For a set of 11 crystals of three elements, the task is to find one with an effective hole mass of 0.8 mₑ, within 0.1 mₑ. Candidates are calculated one by one with PBEsol in the unnamed code.

Earlier calculations give the following values of band gap for the candidates.

```
candidate  structure  band gap (eV)
Zn5Se2S3         R3m            1.5
AlGa2N3       Cmc2_1            2.6
SrCu2S2       I4/mmm            0.9
BeCd2Se3          Cc            1.2
Mg4BeSe5         I-4            2.6
Ga2In3P5        Imm2            0.9
TaNb3O10          P1            2.7
Cu4SO          P-43m            1.1
Zn2TeSe           P2            0.4
YNbO4           P2_1            2.6
NbGaO4         I-4m2            1.8
```

For crystals of three elements, earlier results show that a larger band gap mostly goes with a larger effective hole mass, and the choice of candidates followed this trend. We start with Ga2In3P5, which gives an effective hole mass of 0.2 mₑ. Because this is too low, we move to a larger band gap and calculate BeCd2Se3, whose band gap is 1.2 eV. This gives 0.3 mₑ. A straight line through the last two results suggests a band gap near 2.7 eV. Of those remaining, TaNb3O10 (2.7 eV) is closest, and it gives 4.3 mₑ. A straight line through the last two results puts the target at a band gap of about 1.4 eV. Of the remaining candidates, Zn5Se2S3 comes nearest (1.5 eV), and it gives 0.3 mₑ. A linear estimate from the last two results points to a band gap of about 1.6 eV. The closest remaining candidate is NbGaO4, with 1.8 eV, which gives 1.2 mₑ. The closest result in this search was 1.2 mₑ for NbGaO4. Based on the rule used and on all results so far, the wanted crystal needs a band gap between 1.5 eV and 1.8 eV, and none of the remaining candidates has one. The search therefore ends without finding it.